The strain along [11-20] under uniaxial stress at which the volume per atom of Si5Ge (P3m1) equals 19.582 Å³, to within 0.030 Å³, is found by calculations in CP2K with LDA. Runs can be carried out at -2.4, -1.2, 0, +1.2 and +2.4 % and at no other setting.

The first run, at +1.2 %, gives 20.040 Å³.

The current result is too high. It is known that stretching a crystal usually gives it more volume. The search therefore moves to -1.2 %, which yields 19.739 Å³.

Fitting a straight line to the last two runs gives roughly -2.5 %. The closest setting is -2.4 %, where the value is 19.586 Å³.

The result lies within the tolerance, and the search stops here, after three runs.

The table below collects every run described so far, in the sequence in which they were performed.

```
strain (%)  volume per atom (Å³)
1.2                       20.040
-1.2                      19.739
-2.4                      19.586
```